## Locating a specified formation energy among crystals that contain indium

Among 13 crystals that contain indium, the search looks for one with a formation energy of -0.764 eV/atom, within 0.100 eV/atom. Each candidate is calculated separately with PBE+U in VASP 6.6.1. The following table lists the volume per atom for each candidate, taken from earlier calculations.

```
candidate	structure	volume per atom (Å³)
Rb2InFeO4	P2_1/m	18.68
Mn2In3CoO9	Cmc2_1	11.89
Ba2InFeF9	P2_1	16.77
Eu2Zn5In	Cmcm	22.69
RbInFeF6	Imma	18.28
CsIn2FeF10	Pmma	15.67
Eu2InPd2	C2/c	25.56
Eu2In8Co	P4/mmm	25.17
V2GaInO8	P-3m1	13.55
MnCrIn2O6	P2_1/c	11.37
Mn2InO4	spinel	12.66
Ca3Mn2InO8	Pmm2	12.45
Ca3Gd2In2Sb6	Pbam	30.34
```

Among crystals that contain indium, a larger volume per atom mostly goes with a higher formation energy, according to earlier results. This guides the choice of candidates.

Calculation of CsIn2FeF10 comes first and gives -2.840 eV/atom. Too low. The next candidate, Ca3Gd2In2Sb6, has a larger volume per atom of 30.34 Å³ and gives -0.760 eV/atom. The result is close enough to the target, and the search stops at this crystal.